**A crystal with the wanted mean nearest-neighbour distance among crystals that contain tin**

Target: a mean nearest-neighbour distance of 2.711 Å, within 0.030 Å, among 10 crystals that contain tin. Each candidate is calculated separately with LDA in SIESTA 5.4.2.

The candidates, with their mean atomic mass, which is known already:

| candidate | structure | mean atomic mass (u) |
|---|---|---|
| WMoSn2S8 | Pmm2 | 64 |
| Ba2GeSnO6 | P4/mmm | 56 |
| Si7Sn | Amm2 | 39 |
| Sn4TeSeS2 | Pm | 93 |
| Si3Sn3N8 | Pm | 39 |
| InCu3Au3Sn | Pmm2 | 127 |
| Si3Ge2SnN8 | C2/m | 33 |
| In2AgAu11Sn2 | I4/mmm | 171 |
| CuAg5Sn6 | P-3m1 | 110 |
| GeSnSe4 | P2/m | 85 |

For crystals that contain tin, previous results show the mean nearest-neighbour distance is mostly larger where the mean atomic mass is higher. We use this to pick the next candidate.

1. First candidate: GeSnSe4. Its mean nearest-neighbour distance comes out at 2.642 Å.
2. Too low. Going to a higher mean atomic mass, I picked Sn4TeSeS2 (93 u), which gives 2.705 Å.

So this crystal is the one, and no further candidates need checking.